For Ti3Al2Mo3C4 (P3m1), we look for the biaxial strain in the (10-10) plane that brings the density to 5.922 g/cm³, within 0.020 g/cm³. Each setting is calculated with PBE, using VASP 6.6.1. Only the following settings can be run: -2, -1, 0, +1 and +2 %.

The first run, at -2 %, gives 6.087 g/cm³. The value so far is too high. Since stretching a crystal usually lowers its density, the next setting should lie on the side that corrects this, so the next run uses -1 %. It gives 6.006 g/cm³. Drawing a straight line through the last two points puts the target near 0.0 %. We run at 0 %, the closest setting, and get 5.925 g/cm³. With this, the target 5.922 g/cm³ is met within the tolerance. The search is complete.

The following table sets out each of these runs in the order in which it was made.

```
strain (%)  density (g/cm³)
-2                    6.087
-1                    6.006
0                     5.925
```